To settle which strain along [0001] under uniaxial stress yields a mean nearest-neighbour distance of 1.9233 Å for Al2GaInO6 (R3), within 0.0004 Å, a series of SevenNet-l3i5 calculations was run in SevenNet 0.13.0. Runs are available at -2.4, -1.2, 0, +1.2 and +2.4 % and at no other settings.

To begin with, a run at 0 % gives 1.9255 Å. So far the result is too high. Physics offers a guide here: stretching a crystal usually moves its atoms apart. Following that hint, the next run uses -2.4 % and yields 1.9212 Å.

A linear estimate from the last two runs points to roughly -1.2 %, so the next run uses the nearest available setting, -1.2 %, and yields 1.9233 Å. That falls inside the tolerance, which brings the search to a close.

Gathered in one place, the runs look like this, listed from first to last.

| strain (%) | mean nearest-neighbour distance (Å) |
|---|---|
| 0 | 1.9255 |
| -2.4 | 1.9212 |
| -1.2 | 1.9233 |